### Searching crystals that contain mercury for a set Young's modulus

Which of 16 crystals that contain mercury had a Young's modulus of 186 GPa, within 2 GPa? We calculated one candidate after another with MACE-MPA-0 in MACE 0.3.16.

Values of volume per atom for all candidates were already available from earlier calculations:

```
candidate,volume per atom (Å³)
HgGeSb2 (R3m),33.366
Mg3Hg2Se5 (I-4m2),28.702
Ga2HgPb2O6 (R-3m),17.655
ScZrAg5Hg (Amm2),19.317
Hg3TeSeS (P3m1),31.805
MgAl4HgO8 (F-43m),10.568
Mg2In2HgPb (Pm),25.425
MgHgTe2 (P3m1),35.815
CdHgSeS (Pmm2),28.643
CdHgSeS (P3m1),28.638
Hg2SeS (R-3m),23.260
Mg2ZnHgO4 (Amm2),14.293
Li2HgSiTeSe3 (Cc),26.802
Mg2HgS3 (P3m1),24.524
MgHg3S3O (P3m1),23.615
Al4FeHgSe8 (F-43m),22.581
```

The choice was guided by earlier results for crystals that contain mercury: a larger volume per atom mostly went with a lower Young's modulus.

We started with Li2HgSiTeSe3, which gave 31 GPa. The value fell short of the target, so we moved to a smaller volume per atom and took MgAl4HgO8 (10.568 Å³), which gave 187 GPa. This crystal was the one sought, which ended the search.